Among 14 crystals of three elements, we look for an effective hole mass of 0.7 mₑ, within 0.1 mₑ. Calculations with PBEsol in VASP 6.6.1 test the candidates one after another.

The band gap of every candidate is known from earlier calculations. Here they are.

| candidate | structure | band gap (eV) |
|---|---|---|
| Cs5Br2Cl3 | Cmmm | 4.7 |
| Mg3Te2S | C2/m | 0.3 |
| In2BiSe4 | P4/nnc | 1.5 |
| SICl | R-3 | 1.3 |
| BeHg3S4 | P-43m | 0.4 |
| Sc2SnO5 | Cmcm | 3.5 |
| Al2GaSb3 | I-4m2 | 0.7 |
| Ga3InN4 | P-43m | 1.0 |
| AlAgCl4 | P-42c | 3.4 |
| RbNa3Br4 | Pm-3m | 3.7 |
| Ga4AsP3 | I-42m | 1.3 |
| Zn5SeS4 | R3m | 1.6 |
| Zn3BeTe4 | R3m | 1.6 |
| TaTlO3 | Fd-3m | 0.3 |

We can use a trend here. Earlier results for crystals of three elements show that the effective hole mass is mostly larger where the band gap is larger. This points to the next candidate. The search begins with Ga4AsP3. It gives 0.2 mₑ. That is too low. So a crystal with a larger band gap comes next: AlAgCl4, whose band gap is 3.4 eV. It gives 1.6 mₑ. Too high. We move to a smaller band gap and pick In2BiSe4 (1.5 eV). The result is 0.6 mₑ. This is within the tolerance. It is the crystal we were looking for.